There are 11 crystals of three elements to choose from. We want one whose formation energy is −0.46 eV/atom, within 0.10 eV/atom, and we calculate one candidate at a time with PBEsol in VASP.

For every candidate, the mean nearest-neighbour distance is already known from earlier calculations. Here they are.

```
candidate  structure  mean nearest-neighbour distance (Å)
In4BiP3        I-42m                               2.5931
YNbB4           Pmmm                               2.0331
CoNiRu            Cm                               2.4836
Hf3WO8          Pmmm                               2.1485
Al2CdTe4         I-4                               2.6610
Be2BiI          P3m1                               2.4665
LuInO3          R-3c                               2.0671
LiAlO2      I4_1/amd                               1.9002
Li7AgO4         R-3m                               1.8155
LuYMg             C2                               3.3296
Al5Sb2P3         R3m                               2.4269
```

A trend from earlier results guides the choice. Among crystals of three elements, those whose mean nearest-neighbour distance is larger mostly have a formation energy that is higher.

Our first calculation is for LiAlO2. The formation energy is −2.80 eV/atom. Too low. To bring the value up, we move to a larger mean nearest-neighbour distance. The next candidate is Al2CdTe4 with 2.6610 Å, and it gives −0.40 eV/atom. This is within the tolerance of the target, so this crystal is the one we were looking for.